### Search over share of F replaced by Cl for a target density of CaF2 (Pnma)

Which share of F replaced by Cl gives CaF2 (Pnma) a density of 3.01 g/cm³ within 0.04 g/cm³? Calculations with WC in SIESTA 5.4.2 answer this. The accessible settings are limited to 0, 12.5, 62.5, 75 and 100 %.

A first calculation at 62.5 % returns 2.93 g/cm³.

The value is too low, but a single point gives no direction. At 12.5 % the result is 3.04 g/cm³. The tolerance is met, and the search concludes.